# Screening crystals that contain caesium by band gap

The task is to find which of 8 crystals that contain caesium has a band gap of 2.735 eV, within 0.080 eV. The band gap is calculated for one candidate at a time with PBE0 in VASP 6.6.1. The crystal structures were relaxed beforehand with LDA, a different method from the one used for these values.

For every candidate, the mean atomic mass is known beforehand and given below.

```
candidate	structure	mean atomic mass (u)
Cs2InBiF6	Fm-3m	70.36
Cs2AgBiF6	Fm-3m	69.67
CsPbBr2F	P4/mmm	103.78
Cs2In2Br3F3	R3m	79.22
CsPbBr2Cl	P4/mmm	107.07
Cs2RbBiF6	Fm-3m	67.43
CsPbHBr2	P4/mmm	100.19
Cs2TlBiF6	Fm-3m	79.32
```

To choose the next candidate, the workflow relies on earlier results for crystals that contain caesium: in these, a higher mean atomic mass mostly comes with a smaller band gap.

For the first candidate, CsPbBr2F, the calculation gives 3.110 eV.

Too high, so we choose a higher mean atomic mass. The next candidate is CsPbBr2Cl (107.07 u), which gives 2.768 eV.

Its result is within the tolerance, so the search stops here with this crystal as the answer.